Among 13 crystals of three elements, which reaches an elastic constant C11 of 267 GPa to within 20 GPa? Unnamed-code calculations with HSE06, one candidate at a time, will tell.

Previous calculations provide the volume per atom for each candidate, shown in the table.

| candidate | volume per atom (Å³) |
|---|---|
| MgHgTe2 (I-42d) | 34.5 |
| MgSc3O (Pm-3m) | 17.9 |
| Sr2Ti2O5 (P4/mmm) | 12.9 |
| SrNiF6 (R-3m) | 12.4 |
| LaZnSi (P6_3/mmc) | 22.6 |
| MnZnF6 (Fm-3m) | 13.9 |
| ZrZnN2 (P3m1) | 12.2 |
| NbGaN2 (P3m1) | 12.4 |
| NbCo2Rh (P4/mmm) | 12.5 |
| V2CrFe (Heusler) | 11.6 |
| TiNiGe (half-Heusler) | 14.7 |
| VMo2N3 (R32) | 9.3 |
| Hf3C2N (I4/mmm) | 12.2 |

The volume per atom serves as a guide here, since earlier results for crystals of three elements show that a larger volume per atom mostly comes with a lower elastic constant C11. The calculation for Sr2Ti2O5, the first candidate, yields 334 GPa. The value exceeds the target, so the next candidate has a larger volume per atom. TiNiGe, at 14.7 Å³, gives 270 GPa. The crystal fits the target 267 GPa. The search is finished.